### CaMg3Se4 (Cm): finding the pressure that gives the wanted volume per atom

The volume per atom of CaMg3Se4 (Cm) should come to 24.537 Å³ (tolerance 0.200 Å³). The pressure is varied, and each setting is calculated with TM in VASP 6.6.1. The available settings are 0, 1, 2 and 3 GPa, and no others can be run.

Starting at 0 GPa, the calculation gives 27.902 Å³. Pressure lowers the volume per atom. With the value too high, that points to 1 GPa as the next setting. Result: 25.422 Å³. The step helped but fell short. Next is 3 GPa, with 24.521 Å³. This meets the target of 24.537 Å³. Search ends. By interpolation, the 24.537 Å³ mark falls near 2.96 GPa.

In the order they were carried out, the runs were as follows.

```
pressure (GPa),volume per atom (Å³)
0,27.902
1,25.422
3,24.521
```